Calculations with PET-MAD-S 1.6 in UPET were used to find the biaxial strain in the (001) plane at which the density of Ni3Sn2 (Pnma) is 9.14 g/cm³, within 0.02 g/cm³. The setting can only take the values -2, -1, 0, +1 and +2 %.

The initial calculation at -1 % gives 9.37 g/cm³. The last value is too high, and stretching a crystal usually lowers its density. The next setting is therefore +1 %, with a result of 9.14 g/cm³. The target was 9.14 g/cm³, and this result is within the tolerance, which ends the search.